Goal: a Debye temperature of 250.05 K, within 20.00 K, among 13 crystals of space group R-3c. Candidates are calculated singly with MACE-MPA-0 in MACE. From earlier calculations, the candidates have the following mean nearest-neighbour distances:

<table>
<tr><th>candidate</th><th>mean nearest-neighbour distance (Å)</th></tr>
<tr><td>AlInO3</td><td>1.9620</td></tr>
<tr><td>MgCO3</td><td>1.4639</td></tr>
<tr><td>AlInS3</td><td>2.4340</td></tr>
<tr><td>NbCuO3</td><td>2.0101</td></tr>
<tr><td>Zr3N</td><td>2.2662</td></tr>
<tr><td>AlInSe3</td><td>2.5812</td></tr>
<tr><td>ZnCS3</td><td>1.8748</td></tr>
<tr><td>Al2S3</td><td>2.3906</td></tr>
<tr><td>LiBiO3</td><td>1.9746</td></tr>
<tr><td>ZnSiO3</td><td>1.7081</td></tr>
<tr><td>MgOsO3</td><td>1.9722</td></tr>
<tr><td>ScBO3</td><td>1.5390</td></tr>
<tr><td>Ni2O3</td><td>1.9353</td></tr>
</table>

Among crystals of space group R-3c, a larger mean nearest-neighbour distance mostly goes with a lower Debye temperature, as earlier results show. The search uses this to pick candidates. The calculation for Ni2O3, the first candidate, gives 544.91 K. The result is too high. With a larger mean nearest-neighbour distance of 2.5812 Å, AlInSe3 is next and gives 175.64 K. Joining the last two results by a straight line gives a mean nearest-neighbour distance of about 2.4510 Å. Among those left, AlInS3, at 2.4340 Å, is nearest. Its result is 304.29 K. Outcome of the search: no crystal found. The guiding rule, applied to the data collected, narrows the mean nearest-neighbour distance of the wanted crystal to the range from 2.4340 Å to 2.5812 Å. No candidate left untried has a mean nearest-neighbour distance inside it. Closest so far: AlInS3, at 304.29 K.